At what pressure does HfBrN (Pmmn) reach a lattice parameter b of 4.0863 Å, to within 0.0020 Å? I run PBE+D3(BJ) calculations in GPAW 26.7.0 to answer that. I can run the calculations at 0, 2, 4, 6 and 8 GPa and at no other settings.

My first run is at 0 GPa. It gives 4.1271 Å. So far the value comes out too high. I choose 2 GPa next because pressure usually shortens the lattice parameters, and it gives 4.1119 Å. From the last two runs, a linear estimate gives about 5.4 GPa. The nearest available setting is 6 GPa, and there I get 4.0918 Å. Going by a straight line through the last two points, the target lies at about 7.1 GPa. So I take 8 GPa, the nearest setting, which gives 4.0853 Å. This lies within the tolerance, so I stop the search.